# Pressure required for a given Debye temperature of ZrO2 (P4_2/nmc)

The pressure is sought at which ZrO2 (P4_2/nmc) has a Debye temperature of 577.27 K, with a tolerance of 6.00 K. Calculations with PBEsol in VASP decide the question. Calculations are available only at the following settings: 0, 5, 10, 15 and 20 GPa.

At 0 GPa the calculation yields 528.69 K.

An extreme setting was used first and gave a value below the target. The search is thus confined to the settings on the opposite side, of which 5 GPa is taken next. It yields 574.99 K.

The tolerance is met, and no further runs are needed. The search took two runs.